**On the pressure required for a given lattice parameter c of YAl5N6 (P-3m1)**

For YAl5N6 (P-3m1), the pressure is sought at which the lattice parameter c comes to 14.3624 Å, within 0.0100 Å. Each run is a calculation with r2SCAN in VASP 6.6.1. The set of settings at which calculations were possible is limited to 0, 4, 8 and 12 GPa.

A first run is made at 8 GPa, giving 14.4314 Å.

Given that the present result is too high, and given that pressure usually shortens the lattice parameters, the appropriate next setting is 12 GPa. It gives 14.3690 Å. Since this agrees with the target of 14.3624 Å to within the tolerance, the search concludes after two runs.